Finding the strain along [001] under uniaxial stress that gives Cu6SnSb (Pmm2) a prescribed density

Calculations with PBE in VASP are used to determine the strain along [001] under uniaxial stress at which the density of Cu6SnSb (Pmm2) equals 8.74 g/cm³, within 0.01 g/cm³. The settings at which a calculation may be performed are restricted to -1.5, 0, +1.5 and +3 %.

The search is begun at 0 %, where 8.70 g/cm³ is found. It is known that stretching a crystal usually lowers its density. With the current value too low, the setting is therefore moved to -1.5 %, and 8.75 g/cm³ is obtained. This value is accepted, as it lies within the tolerance of the target.